### On finding a specified maximum zone-centre phonon frequency without LO shift among crystals that contain indium

Calculations with PET-MAD-S 1.6 in UPET 0.3.1 are used to find, among 12 crystals that contain indium, one with a maximum zone-centre phonon frequency without LO shift of 158.20 cm⁻¹ within 20.00 cm⁻¹. Each calculation treats a single candidate. For each candidate, the table below gives the bulk modulus obtained in previous calculations.

```
candidate    structure  bulk modulus (GPa)
Li2AlIn        Heusler                39.4
In4Sb2AsP         P3m1                50.5
InAuSe2           P3m1                43.8
YAlIn2N4         I-42m               141.4
AlGa2In3Sb6         Cm                45.2
ScGaIn4N6           Cm               142.8
In8Sb3P5            Pm                54.6
In2BrF          P4/mmm                20.7
GaInTlSb3         Imm2                43.3
GaIn2SbAs2       I-4m2                52.7
Al2Ga2InAs5       Imm2                63.5
TiInRu2         P4/mmm               172.2
```

For crystals that contain indium, previous calculations indicate that the maximum zone-centre phonon frequency without LO shift is mostly higher where the bulk modulus is higher. The candidates are selected on this basis.

1. The search begins with Al2Ga2InAs5. Its maximum zone-centre phonon frequency without LO shift is 381.97 cm⁻¹.
2. The result exceeds the target. The next candidate is therefore In2BrF, whose bulk modulus is lower at 20.7 GPa. Its result is 98.76 cm⁻¹.
3. A linear estimate from the last two results puts the target near a bulk modulus of 29.7 GPa. The closest remaining candidate is Li2AlIn, with 39.4 GPa, which yields 350.19 cm⁻¹.

The three runs made did not yield the wanted crystal. Its bulk modulus is expected to lie between 20.7 GPa and 39.4 GPa, an estimate based on the results so far and on the rule that directed the search. Every untried candidate lies outside this interval. The closest value obtained was 98.76 cm⁻¹, for In2BrF.